**Locating a target substitution energy among gallium-doped crystals**

Here the task is to find, among 11 gallium-doped crystals, a crystal with a substitution energy of -0.405 eV, within 0.080 eV. The substitution energy is calculated in UPET 0.3.1 with PET-OMat-S, candidate by candidate.

Earlier calculations give the change in volume per atom of each candidate, as listed below.

```
candidate   crystal structure                      defect  change in volume (%)
V2Si3C5                  P3m1  Ga-doped, cell of 40 atoms                   1.0
Zn6TeS5                    Cm  Ga-doped, cell of 24 atoms                   1.5
Mo3Si                   Pm-3n  Ga-doped, cell of 32 atoms                   0.4
NiCu2SnSe4                I-4  Ga-doped, cell of 32 atoms                  -1.6
SiGeSn                   P3m1  Ga-doped, cell of 24 atoms                  -0.2
Si2GeN4                    Cc  Ga-doped, cell of 28 atoms                   0.9
Al4Ag                   P-6m2  Ga-doped, cell of 40 atoms                   0.3
CdPtF6                    R-3  Ga-doped, cell of 32 atoms                  -2.4
Al7Co                    P2/m  Ga-doped, cell of 32 atoms                   0.2
SrCuO2                 P4/mmm  Ga-doped, cell of 32 atoms                   0.9
SiC               zinc blende  Ga-doped, cell of 54 atoms                   0.9
```

Previous results for gallium-doped crystals show change in volume per atom and substitution energy rising mostly together, those with a larger change in volume per atom having a higher substitution energy. This guides the selection.

1. First, Ga-doped V2Si3C5 is calculated. Its substitution energy comes out as 1.521 eV.
2. The result is too high. The next candidate therefore has a smaller change in volume per atom: Ga-doped NiCu2SnSe4, at -1.6 %, which gives -0.442 eV.

The value matches -0.405 eV within the tolerance, so this is the crystal sought.